### Tuning the density of LaNbAlPbO6 (F-43m) by biaxial strain in the (111) plane

Which biaxial strain in the (111) plane brings the density of LaNbAlPbO6 (F-43m) to 7.59 g/cm³, within 0.01 g/cm³? r2SCAN calculations in the unnamed plane-wave code are made at several settings to find out. The available settings are limited to -1, 0, +1 and +2 %.

The first run, at 0 %, gives 7.72 g/cm³. So far the value was too high. The next setting, +2 %, lies on the side indicated by the fact that stretching a crystal usually lowers its density. Its result was 7.59 g/cm³. The target of 7.59 g/cm³ is met within the tolerance, and the search is complete.